## Candidates for a given elastic constant C11 among crystals that contain thallium

It is to be found which of 9 crystals that contain thallium reaches an elastic constant C11 of 68 GPa to within 4 GPa. For this, SevenNet-l3i5 calculations in SevenNet 0.13.0 are run on one candidate at a time.

Below, the candidates are listed together with their volume per atom, known from earlier calculations.

```json
[
  {"candidate": "LaTa2TlO7", "structure": "P4/mmm", "volume per atom (Å³)": 15.740},
  {"candidate": "TlBiSeO", "structure": "P4/mmm", "volume per atom (Å³)": 23.619},
  {"candidate": "InTlSeS", "structure": "R3m", "volume per atom (Å³)": 26.348},
  {"candidate": "KTlI2", "structure": "P-3m1", "volume per atom (Å³)": 45.650},
  {"candidate": "Na3Ga2Tl3N6", "structure": "P-6", "volume per atom (Å³)": 16.197},
  {"candidate": "GaTlCu2S4", "structure": "I-4", "volume per atom (Å³)": 20.968},
  {"candidate": "TlFeCo2", "structure": "Heusler", "volume per atom (Å³)": 13.826},
  {"candidate": "Sc3Tl", "structure": "Cu3Au type", "volume per atom (Å³)": 23.160},
  {"candidate": "NaEuTl2", "structure": "P4/mmm", "volume per atom (Å³)": 29.881}
]
```

For crystals that contain thallium, it is known from earlier results that a larger volume per atom mostly goes with a lower elastic constant C11. Candidates are chosen with this in mind.

A first calculation was made for LaTa2TlO7, giving 238 GPa. That is too high, so the next candidate should have a larger volume per atom: NaEuTl2, with a volume per atom of 29.881 Å³. It gives 32 GPa. Drawing a straight line through the last two results gives a volume per atom of about 27.410 Å³ for the target. Among those left, InTlSeS (26.348 Å³) is nearest, and it yielded 67 GPa. With this result, the crystal sought is identified, and the search is stopped.